## Which pressure sets the lattice parameter c of K6CrIrF12 (R-3m) to a given value

For K6CrIrF12 (R-3m), I searched for the pressure that gives a lattice parameter c of 29.4477 Å within 0.0800 Å, using PBE in VASP. The setting can only take the values 0, 2, 4 and 8 GPa.

Starting at 0 GPa gives 31.0666 Å. The last value is too high, and pressure usually shortens the lattice parameters. The next setting is therefore 4 GPa, with a result of 30.0762 Å. A straight-line estimate through the last two runs gives about 6.5 GPa. Running the nearest setting, 8 GPa, yields 29.4088 Å. This meets the target within the tolerance. Total: three runs.

All runs described above, in the order they were made:

```
pressure (GPa)    c (Å)
0               31.0666
4               30.0762
8               29.4088
```